# Ionisation energy of Ga3AlAs4 (Cm) as a function of thickness of a film with (010) faces

At which thickness of a film with (010) faces does the ionisation energy of Ga3AlAs4 (Cm) reach 4.99 eV, within 0.02 eV? Calculations with AM05 in SIESTA answer this. The geometries used here were relaxed with PBE first. The runs are limited to 4.1, 6.1, 8.2 and 10.2 Å.

The first run, at 10.2 Å, gives 4.91 eV.

The first run sat at the edge of the available settings. Its value came out too low. All remaining candidates lie on one side, and 8.2 Å is next. It yields 4.96 eV.

Not far enough yet. Continuing in the same direction to 6.1 Å gives 5.00 eV.

This falls within the tolerance of the target value, 4.99 eV. The search ends after three runs.